## Selection of a crystal with a required formation energy from crystals that contain caesium

From a set of 11 crystals that contain caesium, a crystal with a formation energy of −1.5137 eV/atom (tolerance 0.0800 eV/atom) is sought. The calculations are carried out with SevenNet-0 in SevenNet, for one candidate at a time. The mean atomic mass of each candidate is already known and is listed below.

| candidate | structure | mean atomic mass (u) |
|---|---|---|
| Cs4Ga3BSe12 | P1 | 85 |
| CsRbSnBr2Cl4 | I-4m2 | 71 |
| Cs2HgPdI5Cl | Fmm2 | 124 |
| Cs3Bi | Fm-3m | 152 |
| Cs2Al2SO3 | R-3m | 50 |
| Cs2HgPdI3Cl3 | Fmm2 | 106 |
| CsMo2Se6 | Fd-3m | 89 |
| CsSnI3 | cubic perovskite | 126 |
| CsNaF2 | R-3m | 48 |
| Cs2Ba3Sr3 | R3m | 118 |
| CsCdI3 | cubic perovskite | 125 |

Previous results for crystals that contain caesium suggest that the formation energy is mostly higher when the mean atomic mass is higher, and the candidates are chosen accordingly. The initial calculation, for Cs2Al2SO3, returns −2.2419 eV/atom. Too low. The search turns to Cs4Ga3BSe12, whose mean atomic mass of 85 u is higher, and finds −0.7435 eV/atom. The straight line defined by the last two results meets the target at a mean atomic mass of approximately 67 u. The next calculation is therefore for CsRbSnBr2Cl4, whose mean atomic mass of 71 u is the closest available, and it gives −1.5181 eV/atom. At −1.5181 eV/atom, the result for CsRbSnBr2Cl4 meets the target, and the search concludes after three runs.